## Matching a chosen band gap within crystals that contain aluminium

Aim: among 12 crystals that contain aluminium, find one with a band gap of 4.9 eV, within 0.1 eV. Candidates are calculated one by one with PBE0@PBE in GPAW 26.7.0. Before these calculations, each structure was relaxed using PBE. Each candidate's mean atomic mass is known beforehand. The values are as follows.

```
candidate,structure,mean atomic mass (u)
AlGaInN3,P3m1,42
GaAlN2,Pmn2_1,31
AlSb,zinc blende,74
Al2S3,P6_1,30
Rb2Al2BiSbO7,P3m1,51
Al3GaAs3P,Cm,51
LaAl2BiO6,R32,50
AlGa2As3,I-4m2,65
LaLuAl2O6,P4/mmm,46
Al5GaSb2As4,P1,62
Al2Ga3InN6,P3m1,38
AlGa2P3,I-4m2,43
```

Earlier results suggest a rule for crystals that contain aluminium. Those with a higher mean atomic mass mostly show a smaller band gap, and the next candidate is picked accordingly.

Al3GaAs3P is calculated first and gives 2.7 eV. The result falls short. Choosing a lower mean atomic mass leads to GaAlN2 (31 u), which gives 4.7 eV. Since the value is too low, Al2S3 is chosen for its lower mean atomic mass of 30 u. Its result is 4.8 eV. This is the crystal in question, and the search ends.